Selecting from crystals that contain oxygen by minimum direct gap

Among 11 crystals that contain oxygen, we look for one with a minimum direct gap of 4.87 eV, within 0.10 eV. The minimum direct gap is calculated with mBJ using VASP 6.6.1, for one candidate after another. The crystal structures were relaxed beforehand with PBEsol, a different method from the one used for these values. The mean atomic mass is already known for every candidate and is listed in the table below.

| candidate | structure | mean atomic mass (u) |
|---|---|---|
| Sr2TiO4 | I4/mmm | 41.0 |
| Sr2HfTiO6 | Fm-3m | 49.8 |
| YScAl2O6 | Imm2 | 28.4 |
| K2TaNbO6 | Pm | 44.8 |
| SiGeO4 | Pmmm | 27.5 |
| WO3 | ReO3 type | 58.0 |
| NbSbO4 | Cmmm | 46.4 |
| ZnSe2O5 | C2/c | 37.9 |
| ScInBi2O6 | R-3 | 67.4 |
| Al3InO6 | Pm | 29.2 |
| Ti4Zn3SnO12 | Im-3 | 34.9 |

For crystals that contain oxygen, a higher mean atomic mass has mostly gone together with a smaller minimum direct gap in earlier results. We use this to decide which candidate to try. First we calculate K2TaNbO6 and obtain 3.10 eV. That is too low, so the next candidate should have a lower mean atomic mass: YScAl2O6, at 28.4 u. It gives 5.02 eV. Joining the last two results with a straight line points to a mean atomic mass near 29.7 u. The closest remaining candidate is Al3InO6, at 29.2 u, which yields 3.90 eV. After three runs, it is worth taking stock. The rule behind the search, together with the values computed so far, places the wanted mean atomic mass between 28.4 u and 29.2 u. None of the candidates left to try has a value in that interval, so the search stops at this point. Of the crystals computed, YScAl2O6 came closest, at 5.02 eV.